Which of 10 crystals of space group I4/mmm has an elastic constant C33 of 154 GPa, within 10 GPa? The elastic constant C33 is calculated for one candidate at a time, with SevenNet-l3i5 in SevenNet 0.13.0. The table below shows the mean nearest-neighbour distance for each candidate. The values come from earlier calculations.

```
candidate    mean nearest-neighbour distance (Å)
AlNi2Se2                                  2.5230
Mg4Sb2O                                   2.3937
Hf3C2N                                    2.2936
Na4MnTe2Cl2                               2.7663
Mg5Zn2O7                                  2.1330
Sr2SiO4                                   2.0414
Cs2CdCl2F2                                2.5263
FeCo2Ni                                   2.4495
Sr4Sb2O                                   2.8636
Eu3In2O5F2                                2.2993
```

We choose candidates using a trend in earlier results for crystals of space group I4/mmm. In these, the elastic constant C33 is mostly lower when the mean nearest-neighbour distance is larger.

The first candidate is Mg5Zn2O7. Its elastic constant C33 comes out at 248 GPa.

The result is above the target. The next choice is Eu3In2O5F2, with a larger mean nearest-neighbour distance of 2.2993 Å. It gives 152 GPa.

This matches the target of 154 GPa. The search stops with this crystal.